Our target is a mean nearest-neighbour distance of 2.6685 Å for Ga2CdTe4 (I-4), within 0.0005 Å. We vary the biaxial strain in the (001) plane and calculate each setting with PBEsol in the unnamed plane-wave code. We restrict the search to 0, +1.2, +2.4 and +3.6 %, since the setup allows runs at these settings only.

At +1.2 %, the first calculation yields 2.6622 Å. The last run leaves the value too low. It is known that stretching a crystal usually moves its atoms apart. Accordingly, the next run takes +2.4 %, giving 2.6666 Å.

Still short of the target, we push further to +3.6 %, which gives 2.6686 Å. The result matches 2.6685 Å within the tolerance, and the search stops after three runs.

We list the runs from this report in the table below, keeping the order in which they were made.

| strain (%) | mean nearest-neighbour distance (Å) |
|---|---|
| 1.2 | 2.6622 |
| 2.4 | 2.6666 |
| 3.6 | 2.6686 |